Mean nearest-neighbour distance of BiSbTe2Se (single layer) as a function of share of Se replaced by S

Goal: find the share of Se replaced by S at which the mean nearest-neighbour distance of BiSbTe2Se (single layer) reaches 2.9140 Å, within 0.0010 Å. Calculations with PBEsol in VASP are used to answer this. We can run at 0, 25, 50, 75 and 100 %, with nothing in between.

Run 1, at 75 %, comes out at 2.9166 Å. The value lies above the target. Since one run cannot tell which direction helps, a second is made at 50 %, with 2.9213 Å. A straight line through the last two runs reaches the target near 89 %. The nearest available setting is 100 %, which gives 2.9133 Å. That is within tolerance, so the search stops here.